For Na2ScBiSb (P4/nmm), we search for the biaxial strain in the (001) plane that gives a volume per atom of 31.0 Å³ within 0.1 Å³. The calculations use PBEsol in VASP 6.6.1. The available settings are 0, +0.8, +1.6 and +2.4 %, and no others.

A first calculation at 0 % gives 30.3 Å³.

The value so far is too low. Since stretching a crystal usually gives it more volume, the next run moves to +1.6 %, which gives 31.0 Å³.

This lies within the tolerance of the target, so the search ends.